We looked for a crystal among 12 crystals that contain germanium whose volume per atom is 19.661 Å³, with a tolerance of 0.500 Å³. Each candidate was calculated in turn with r2SCAN in VASP.

We already have the mean atomic mass for all candidates. It is given in the following table.

| candidate | mean atomic mass (u) |
|---|---|
| Si3Ge4Sn (Amm2) | 61.7 |
| Co8SiGe3 (P-6m2) | 59.8 |
| Os2Ge3 (P-4c2) | 119.7 |
| GePb6C5 (P31m) | 114.7 |
| W2Si3Ge (I4_1md) | 87.4 |
| MgGe2B2 (Pnnm) | 38.2 |
| HfSiGe2O8 (P2/m) | 40.0 |
| Ta2SiGe (Immm) | 115.7 |
| Au2Ge (I4_1/amd) | 155.5 |
| GePb4C (P3m1) | 152.2 |
| GeSnPbC (Pmm2) | 102.6 |
| Ti4Si3Ge (P2/m) | 43.5 |

Our choice was guided by earlier results for crystals that contain germanium, where those with a higher mean atomic mass mostly also have a larger volume per atom. We started with Ta2SiGe, which gives 16.158 Å³. This is too low, so next we tried a crystal with a higher mean atomic mass: Au2Ge, whose mean atomic mass is 155.5 u. It gives 19.667 Å³. This matches 19.661 Å³ within the tolerance, so the search is over.